### Locating the biaxial strain in the (100) plane at which TiSi (Pnma) attains a target maximum zone-centre phonon frequency without LO shift

Using the unnamed code at the HSE06 level, we search for the biaxial strain in the (100) plane at which TiSi (Pnma) attains a maximum zone-centre phonon frequency without LO shift of 458.95 cm⁻¹, to within 2.00 cm⁻¹. The search is restricted to the discrete settings -0.8, 0, +0.8 and +1.6 %.

The search begins at 0 %, where the value is 472.86 cm⁻¹.

As the result lies above the target and the direction of change is not yet known, a second calculation is carried out at +1.6 %. It gives 455.22 cm⁻¹.

With the target bracketed by 0 % and +1.6 %, the next calculation is performed at +0.8 %, giving 464.33 cm⁻¹.

Neither of the neighbouring settings +0.8 % and +1.6 % reproduces 458.95 cm⁻¹ within the tolerance, although their results lie on either side of it. The closest value, 455.22 cm⁻¹, is that of +1.6 %. A linear estimate between the two places the target at about +1.27 %.